The mean nearest-neighbour distance of HgPt2Te3 (P-3m1) as a function of biaxial strain in the (0001) plane: work so far

Using MACE-MPA-0 in MACE, we search for the biaxial strain in the (0001) plane that brings the mean nearest-neighbour distance of HgPt2Te3 (P-3m1) to 2.6916 Å, accepting any result within 0.0006 Å. The calculations can be done at -3, -2, -1 and 0 % and at no other settings.

A first run at −3 % yields 2.6841 Å. Our current value was too low. Physics helps here: stretching a crystal usually moves its atoms apart. That fixes the side of the next setting, −2 %, and the run there gave 2.6871 Å. Since the last step did not go far enough, the next setting is −1 %, further in the same direction, with a result of 2.6912 Å. That result falls inside the tolerance, and the search ends after three runs.